At what biaxial strain in the (0001) plane does the density of ScAlN2 (R-3m) equal 4.31 g/cm³ to within 0.01 g/cm³? This is determined by PET-OMAD-S+D3(BJ) calculations in UPET 0.3.1. The set of permitted settings is restricted to -1.6, -0.8, 0, +0.8 and +1.6 %.

The search begins at 0 %, where the value obtained is 4.37 g/cm³. The current result is too high, and stretching a crystal usually lowers its density. The search therefore moves to +0.8 %. Result: 4.31 g/cm³. The deviation from 4.31 g/cm³ is within the tolerance. The search is complete after two runs.